## Setting the volume per atom of CdSe (zinc blende) by way of the share of Se replaced by S

At which share of Se replaced by S does the volume per atom of CdSe (zinc blende) reach 27.7 Å³, within 0.1 Å³? Calculations with Stillinger-Weber in LAMMPS should answer this. The available settings are 0, 33.3, 66.7, 83.3 and 100 %, and no others.

The first run, at 83.3 %, gives 25.3 Å³. That falls short of the target. A second run at 66.7 % should show the direction, and it gives 25.8 Å³.

Going by a straight line through the last two results, the target should be near 4 %. At 0 %, the nearest setting, we get 27.7 Å³. That matches 27.7 Å³ within the tolerance, so no more runs are needed.